### Volume per atom across crystals of space group Imm2: locating a target value

To find a crystal with a volume per atom of 18.169 Å³ within 0.700 Å³ among 12 crystals of space group Imm2, candidates are calculated one after another with PBEsol in Quantum ESPRESSO 7.5. The mean atomic mass of each candidate is already known and listed below.

```
candidate    mean atomic mass (u)
Na2LiN3O6                      16
AlInSbAs3                      81
Mg4Cd3O7                       39
Ga2Te3                        104
Ga2In3As2N3                    68
Zn2CdSe2S                      72
NbV2WS8                        53
AlIn2SbAs2                     88
Sc2Al2GaSb5                    82
MgCd2Te3                      105
Cu2SnTe3                      105
Zn2BeSe2S                      55
```

For crystals of space group Imm2, earlier results link a higher mean atomic mass with a larger volume per atom in most cases, which indicates where to look next. MgCd2Te3 comes first and gives 34.004 Å³. A value that is too high calls for a lower mean atomic mass, so Mg4Cd3O7, whose mean atomic mass is 39 u, is calculated next, giving 13.582 Å³. With the result below the target, the search moves to a higher mean atomic mass and takes NbV2WS8 (53 u), which gives 17.933 Å³. The search therefore ends here, with this crystal as the one sought.